A search over the pressure for a wanted minimum optical phonon frequency of CaSi (Cmcm)

At which pressure does the minimum optical phonon frequency of CaSi (Cmcm) reach 158.27 cm⁻¹, within 1.00 cm⁻¹? This is answered by calculations with PBEsol in ABINIT. Calculations are available only at the following settings: 0, 2, 4, 6 and 8 GPa.

The first run, at 0 GPa, gives 151.42 cm⁻¹. The starting setting was the most extreme one available, and the value it produced was too low. It follows that the answer must lie among the settings on one side only. The next step therefore takes 2 GPa, with the result 158.07 cm⁻¹. With this the target of 158.27 cm⁻¹ is met within the tolerance, and the search is complete.